## Which of the crystals that contain zirconium meets a target effective hole mass

This search looks for an effective hole mass of 2.28 mₑ, within 0.08 mₑ, among 12 crystals that contain zirconium, calculating one candidate at a time with PBE in CP2K 2026.2.

From earlier calculations, the candidates have the following minimum direct gaps:

```json
[
  {"candidate": "ZrWO5", "structure": "Pmm2", "minimum direct gap (eV)": 1.848},
  {"candidate": "ZrSnO3", "structure": "cubic perovskite", "minimum direct gap (eV)": 1.744},
  {"candidate": "ZrTiPd2Sn2", "structure": "P-4m2", "minimum direct gap (eV)": 0.513},
  {"candidate": "ZrSO", "structure": "P2_13", "minimum direct gap (eV)": 3.085},
  {"candidate": "ZrAlIn2BO6", "structure": "R3m", "minimum direct gap (eV)": 2.503},
  {"candidate": "Ba2SrZr2Nb2O12", "structure": "R-3m", "minimum direct gap (eV)": 2.035},
  {"candidate": "Zr3Hf3Si2O16", "structure": "C2", "minimum direct gap (eV)": 4.174},
  {"candidate": "ZrNiGe", "structure": "half-Heusler", "minimum direct gap (eV)": 1.000},
  {"candidate": "Sr2Zr2Se3O3", "structure": "Pmmm", "minimum direct gap (eV)": 0.802},
  {"candidate": "Zr2HfSiO8", "structure": "I-4", "minimum direct gap (eV)": 4.096},
  {"candidate": "ZrTiO4", "structure": "P-42_1m", "minimum direct gap (eV)": 2.390},
  {"candidate": "ZrSi5N8", "structure": "R-3m", "minimum direct gap (eV)": 1.526}
]
```

Earlier results for crystals that contain zirconium show that a larger minimum direct gap mostly goes with a larger effective hole mass. This guides the choice.

First calculated is ZrTiPd2Sn2: 0.77 mₑ. Below the target. Next is ZrAlIn2BO6, whose minimum direct gap is larger at 2.503 eV, giving 1.13 mₑ. This is too low, so the next candidate has a larger minimum direct gap: Zr3Hf3Si2O16, at 4.174 eV. It gives 2.27 mₑ. The target is met by Zr3Hf3Si2O16, at 2.27 mₑ, after three runs.